For LaAlO3 (cubic perovskite), the share of Al replaced by Ti that gives a volume per atom of 11.0 Å³, within 0.1 Å³, is sought here with PBE in VASP. The accessible settings are limited to 0, 33.3, 66.7 and 100 %, and no intermediate values can be run.

The search starts at 33.3 %, which gives 11.5 Å³.

Too high so far. With only one run the direction is unknown, so 0 % is tried next and gives 11.1 Å³. That result lies within the tolerance, so the search stops here after two runs.